The biaxial strain in its plane at which the film height of BiSbSe3 (single layer) reaches 7.00 Å, within 0.01 Å, was determined from PBEsol calculations performed with VASP. Only the settings -2, -1, 0, +1 and +2 % could be sampled in the calculations.

The search was started at 0 %, where 6.92 Å was found. A second run at -2 % was made to determine the direction, since the first value was too low. It yielded 7.06 Å.

From a straight line through the two most recent points, the target is expected at about -1.1 %. The run at -1 %, the nearest available setting, yielded 6.99 Å. This result agrees with the target within the tolerance, so that no further runs were required.